At what biaxial strain in the (0001) plane does the strain normal to the plane of Al3In4As4P3 (R3m) come to 0.506 % (within 0.050 %)? To find out, we ran PET-OMat-S calculations in UPET 0.3.1. Runs can only be done at the following settings: -1, -0.5, +0.5 and +1 %.

We start at −0.5 % and get 0.268 %. We know that a crystal that is stretched in a plane usually gets thinner across it. With the current value too low, that points toward −1 %, which comes out at 0.538 %. This is close enough to the target of 0.506 %, which ends the search after two runs.